# Adjusting share of S replaced by Se to reach a target maximum zone-centre vibration frequency in ZnCd4S5 (Cm)

At which share of S replaced by Se does the maximum zone-centre vibration frequency of ZnCd4S5 (Cm) come to 424.1 cm⁻¹, to within 2.0 cm⁻¹? This question is addressed through Stillinger-Weber calculations carried out in LAMMPS 22 Jul 2025. The available settings are limited to 0, 20, 60, 80 and 100 %, and calculations at intermediate values are not possible.

The initial run was made at 100 % and produced 304.8 cm⁻¹.

The starting setting was the most extreme one available. Its value fell short of the target. Settings on the far side do not exist, so the search moved the other way. With 80 %, the value is 411.4 cm⁻¹.

As the last step did not go far enough, though in the right direction, the next setting was 60 %. It produced 416.8 cm⁻¹.

On a straight-line estimate through the last two results, the target lies at about 33 %. The next run was therefore made at 20 %, the nearest possible setting, and gave 424.4 cm⁻¹.

The result is within the tolerance, so no further runs are required.